At which biaxial strain in the (001) plane does In2Ge2O7 (C2/m) reach a band gap of 2.121 eV, within 0.020 eV? Runs with PBEsol in Quantum ESPRESSO answer this. Only -1.5, 0, +1.5 and +3 % are open for calculation.

The first calculation, at 0 %, returns 2.010 eV. Result too low, direction unknown. At +3 %: 1.724 eV.

Drawing a line through the last two results gives about -1.2 %. At -1.5 % the result is 2.129 eV. Close enough to the target of 2.121 eV. Search finished.